# Pressure needed for a chosen band gap in AlGaIn2O6 (R3)

At which pressure does the band gap of AlGaIn2O6 (R3) reach 2.13 eV, within 0.02 eV? Calculations with PBE+D3 in CP2K 2026.2 are used to find out. The available settings are limited to 0, 2, 4, 6 and 8 GPa.

We start at 0 GPa, which gives 1.90 eV. Run one used an extreme setting, and its value was too low. That leaves settings on one side only, and 2 GPa comes next, giving 1.98 eV. A straight line through the last two runs reaches the target at about 5.7 GPa. The nearest available setting is 6 GPa, which gives 2.13 eV. This is close enough to 2.13 eV, and the search ends.